Which of 10 sheets that contain molybdenum has an electron affinity of 3.58 eV, within 0.03 eV? We calculate the electron affinity for one candidate at a time, with PBE0@PBE in GPAW 26.7.0. These calculations start from structures that were already relaxed with PBE+D3(BJ). For each candidate, the band gap comes from earlier calculations. They are listed here.

| candidate | form | band gap (eV) |
|---|---|---|
| WMoTe4 | single layer | 2.315 |
| MoTeSe | 4 layers | 1.488 |
| MoTeS | 2 layers | 2.070 |
| MoS2 | 2 layers | 2.432 |
| WMoSe4 | 2 layers | 2.347 |
| MoSe2 | 3 layers | 2.044 |
| ZrMo2O8 | 2 layers | 5.681 |
| Mo2Se3S | 2 layers | 2.217 |
| WMoS4 | 3 layers | 2.214 |
| CdMoTeO6 | single layer | 5.458 |

For sheets that contain molybdenum, earlier results point one way. When the band gap is larger, the electron affinity is mostly larger too. That helps decide which candidate to try.

We start with MoSe2. The result is 3.45 eV.

Too low. MoS2 has a larger band gap, namely 2.432 eV, so it comes next. It gives 3.56 eV.

The result is within the tolerance of the target value. This crystal is the answer.